**The pressure required for a chosen minimum direct gap in RbI (rock salt)**

We wish to determine the pressure for which RbI (rock salt) has a minimum direct gap of 4.715 eV, allowing a tolerance of 0.030 eV. Each trial is a calculation with r2SCAN, carried out in GPAW 26.7.0. The search is restricted to the settings at which runs can be performed, namely 0, 1.5, 3 and 4.5 GPa.

We begin at 0 GPa, which yields 4.460 eV. The first run was placed at one end of the range of settings, and its result came out too low. Only settings on one side are left to try, so the search moves to 3 GPa, which gives 4.904 eV. A straight line through the last two runs reaches the target at about 1.7 GPa. The nearest available setting is 1.5 GPa, which gives 4.712 eV. The result therefore meets the target within the tolerance. In total, three runs were needed.